# Screening crystals that contain tungsten by mean nearest-neighbour distance

Out of 11 crystals that contain tungsten, we look for one with a mean nearest-neighbour distance of 2.6185 Å, within 0.0300 Å, and compute the mean nearest-neighbour distance one candidate at a time with LDA in SIESTA 5.4.2. We already know the mean atomic mass of every candidate, so we list it here:

\begin{tabular}{lr}
\hline
candidate & mean atomic mass (u) \\
\hline
TaCr2W2 (I4/mmm) & 130.5 \\
HfWO4 (Pc) & 71.1 \\
NbW2CN2 (Cm) & 83.4 \\
IrWO5 (Amm2) & 65.2 \\
WMoTeSe3 (P3m1) & 107.4 \\
Nb2WMoSi8 (Cmm2) & 57.5 \\
Ta2IrW (Heusler) & 184.5 \\
NbW2MoSe8 (Pmm2) & 99.0 \\
TaW14Mo (I-42m) & 178.2 \\
SrW2O6 (C2/m) & 61.3 \\
TiWSe3S (P3m1) & 83.4 \\
\hline
\end{tabular}

Here the mean atomic mass helps us. For crystals that contain tungsten, earlier results show that a higher mean atomic mass mostly means a larger mean nearest-neighbour distance, so we pick candidates accordingly.

1. We try TiWSe3S first and find 2.4914 Å.
2. That lands too low. We choose NbW2MoSe8, which has a higher mean atomic mass of 99.0 u, and get 2.5386 Å.
3. If we draw a straight line through the last two points, the target sits near a mean atomic mass of 125.4 u. The closest remaining candidate is TaCr2W2, at 130.5 u, and it gives 2.6040 Å.

That is the one we want, so we stop the search after three runs.